This search looks for the share of P replaced by As that gives CdGeP2 (I-42d) a formation energy of -0.1673 eV/atom, within 0.0010 eV/atom. Each run is a calculation with r2SCAN in the unnamed code. The calculations could be run only at 0, 25, 50, 75 and 100 %.

The first run, at 100 %, gives -0.1555 eV/atom. The first run sat at one end of the range of settings, and its result came out too high. That leaves settings on one side only. The next run, at 75 %, gives -0.1568 eV/atom. The step helped, but it fell short. We go further, to 50 %. There the value is -0.1574 eV/atom.

The value moved toward the target but did not reach it. The next run, at 25 %, goes further. It gives -0.1640 eV/atom. The change went the right way without arriving. So the next run moves on to 0 %. It returns -0.1708 eV/atom. No setting hits the target. The results for 0 % and 25 %, two neighbouring settings, bracket -0.1673 eV/atom. Both miss by more than the tolerance. The nearest is 25 %, which gives -0.1640 eV/atom. Drawing a straight line between the two results puts the target at roughly 13 %.